To find which of 14 crystals of space group P3m1 that contain carbon reaches a transverse speed of sound of 9.7 km/s, to within 0.2 km/s, the candidates go through GFN1-xTB calculations in tblite 0.8.0 one at a time. Earlier calculations supply one number per candidate, the volume per atom:

```
candidate    volume per atom (Å³)
Si5SnC6                      11.6
Ge5PbC6                      13.1
SiC7                          6.8
Si4SnC5                      11.6
Si9Ge2PbC12                  11.8
TaSi5C6                      11.7
Si3Ge3SnC                    20.8
TiSi3C4                      11.3
Si7SnC8                      11.5
Si9GePb2C12                  12.1
SiC2                          9.4
Si7GeSnC7                    12.6
Si3Ge3PbC                    21.6
TaSi3Ge3C                    19.2
```

Earlier results for crystals of space group P3m1 that contain carbon show that those with a larger volume per atom mostly have a lower transverse speed of sound. This guides the choice of the next candidate.

For TaSi5C6, the first candidate, the result is 4.7 km/s.

The value falls short, which calls for a smaller volume per atom. Next comes SiC7, with 6.8 Å³, and it yields 9.6 km/s.

That is close enough to the target to end the search, after two runs, with this crystal.